Finding the strain along [010] under uniaxial stress that gives ZrTi2N3 (Immm) a chosen mean nearest-neighbour distance

In this part I wanted to find out at which strain along [010] under uniaxial stress the mean nearest-neighbour distance of ZrTi2N3 (Immm) reaches 2.128 Å, within 0.001 Å. To answer this I ran calculations with optB88-vdW in SIESTA. Only -3, -2, -1 and 0 % could be used as settings in my runs.

The first calculation was at -1 %, and the result was 2.140 Å. Because stretching a crystal usually moves its atoms apart, and my value was too high, I tried -2 % next and obtained 2.134 Å. A linear estimate from the last two runs put the target at about -3.0 %. I could not use that value exactly, so I ran -3 % instead and obtained 2.128 Å. That is close enough to the target of 2.128 Å, and the search ended after three runs.

I have collected every run in the following table, keeping the order in which they were done.

```
strain (%)	mean nearest-neighbour distance (Å)
-1	2.140
-2	2.134
-3	2.128
```